Problem: which of 16 crystals that contain indium has a Young's modulus of 73.07 GPa, within 8.00 GPa? The Young's modulus is calculated with SevenNet-0 in SevenNet, one candidate at a time. Given data: the mean nearest-neighbour distance of every candidate, taken from earlier calculations.

| candidate | structure | mean nearest-neighbour distance (Å) |
|---|---|---|
| ScInO3 | P2/m | 2.1009 |
| Sc4GaInBi2N8 | Cmmm | 2.2500 |
| AlInB4As2P4 | P-4m2 | 2.0894 |
| InCu2BTe4 | I-4 | 2.4440 |
| YAl2InN4 | P-42m | 2.0210 |
| Sc2InBN4 | P4/mmm | 1.8605 |
| Ga3InN4 | Pm-3m | 2.2176 |
| LaIn | CsCl type | 3.4290 |
| In2CdAg5 | I4/mmm | 3.0030 |
| InCu2Sb | Pmn2_1 | 2.6255 |
| In3TlP4 | P3m1 | 2.5753 |
| ScInCdO4 | R3m | 2.1361 |
| Al2In3BP6 | Cm | 2.2968 |
| ScIn2Cu3O6 | C2/m | 1.9325 |
| InAg7AuSn | Pm | 2.9065 |
| GaIn2As2P | Imm2 | 2.5047 |

Earlier results for crystals that contain indium show that those with a larger mean nearest-neighbour distance mostly have a lower Young's modulus. This guides the choice of the next candidate.

First comes GaIn2As2P. Its Young's modulus is 58.91 GPa. Too low. Next is InCu2BTe4, chosen for its smaller mean nearest-neighbour distance of 2.4440 Å, and it gives 35.63 GPa. Against the rule of thumb, InCu2BTe4 moved the value away from the target. The mean nearest-neighbour distance alone does not decide, and the search goes on. To bring the value up, Sc4GaInBi2N8 is taken next, since its mean nearest-neighbour distance is smaller (2.2500 Å). The result is 219.56 GPa. A straight line through the last two results puts the target at a mean nearest-neighbour distance of about 2.4045 Å. Of the crystals left, Al2In3BP6 comes nearest (2.2968 Å) and gives 70.94 GPa. That matches the target of 73.07 GPa, and the search stops after four runs.